Calculations with PBEsol, run in VASP, were used to find the biaxial strain in the (10-10) plane that brings the volume per atom of BN (wurtzite) to 5.971 Å³, allowing a deviation of 0.010 Å³. For this question the available runs cover -0.8, 0, +0.8 and +1.6 % only.

At 0 %, the starting point, the calculation yields 5.886 Å³.

So far the result is too low. It is known that stretching a crystal usually gives it more volume, so +0.8 % is the natural next step, and it gives 5.970 Å³.

The result lies within the allowed deviation from the target, so the search ends after two runs.